The objective is a maximum atomic spin moment of 2.140 μB for MnAlFe2 (Heusler), to within 0.006 μB, by adjusting the biaxial strain in the (100) plane. Each run is a PBE calculation in FLEUR. Structural relaxation was carried out in advance with PBEsol, not with the method used for the values reported here. Only the following settings can be evaluated: -0.75, 0, +0.75 and +1.5 %.

An initial run is made at +1.5 % and gives 2.151 μB. With the first run at the limit of the range giving too high a value, the remaining settings all lie on one side of it. Of these, 0 % is taken next. The result is 2.094 μB. Since the target is bracketed by the runs at 0 % and +1.5 %, an intermediate setting of +0.75 % is chosen. The result is 2.122 μB. The target of 2.140 μB lies between the results for the neighbouring settings +0.75 % and +1.5 %, but neither result is within the tolerance. The closest is +1.5 %, with 2.151 μB. A straight line between the two results reaches the target at about +1.22 %.